Goal: a minimum direct gap of 1.99 eV for SnS2 (CdI2 type), within 0.03 eV, by choosing the biaxial strain in the (0001) plane. Method: G0W0@PBE, run in VASP 6.6.1. Before these calculations, all structures had been relaxed with PBE+D3(BJ). Only the settings -1.6, -0.8, 0, +0.8 and +1.6 % are open to us.

The search starts at 0 %, which gives 2.46 eV.

This value is too high. One run does not show which way to go. So a second run is made at +1.6 %, and it gives 2.01 eV.

The result is close enough to 1.99 eV. The search is complete after two runs.